Pressure as a route to a target volume per atom in MgZrF6 (Fm-3m)

Task: find the pressure that gives MgZrF6 (Fm-3m) a volume per atom of 15.36 Å³, within 0.10 Å³. The answer comes from PBE calculations done in VASP. The available settings are 0, 5, 10 and 20 GPa, and no others can be run.

The first run, at 10 GPa, gives 14.74 Å³. So far the result is too low. It is known that pressure lowers the volume per atom. This points to 5 GPa as the next setting, which gives 15.42 Å³. This is within the tolerance. The search is complete. Between the runs, the value would be exactly 15.36 Å³ at about 5.44 GPa, by interpolation.